A volume per atom of 15.01 Å³, within 0.02 Å³, is targeted for Al6CoCu2Ag (P3m1) by varying the strain along [0001] under uniaxial stress. All runs were made in VASP with PBEsol. The available settings are limited to -1.6, -0.8, 0, +0.8 and +1.6 %.

The initial run was done at 0 % and yields 14.86 Å³. The value so far is too low. Since stretching a crystal usually gives it more volume, the next run uses +0.8 %, which gives 14.93 Å³.

A straight line through the last two runs reaches the target at about +1.71 %. The nearest available setting is +1.6 %, which gives 15.01 Å³. This falls within the tolerance, so the search is complete after three runs.